We want a crystal with an effective hole mass of 0.702 mₑ, give or take 0.020 mₑ, from a set of 10 crystals that contain hafnium. Each candidate gets its own r2SCAN+D3(BJ) calculation in GPAW. From earlier calculations, we already know the band gap of every candidate. The table lists them.

| candidate | structure | band gap (eV) |
|---|---|---|
| Hf2TiSe3S3 | Cm | 0.4 |
| Zr2HfSnS8 | Cm | 1.0 |
| HfPt2S6 | P-31m | 1.2 |
| ZrHfSe3S | Cm | 0.8 |
| HfSn4Se10 | P-3m1 | 0.8 |
| HfPtSe2S2 | Pm | 0.8 |
| Hf2Se3S | Pm | 0.8 |
| HfSeS | P2_1/m | 1.0 |
| Zr2Hf3S10 | C2/m | 1.2 |
| Hf4TiSe10 | C2/m | 0.3 |

Earlier results for crystals that contain hafnium show that those with a larger band gap mostly have a larger effective hole mass. We use this to choose the next candidate.

For HfSeS, the first candidate, the calculation gives 0.314 mₑ. The value falls short, so we pick HfPt2S6, with a larger band gap of 1.2 eV. Its result is 0.704 mₑ. This is the one. No further candidates are needed.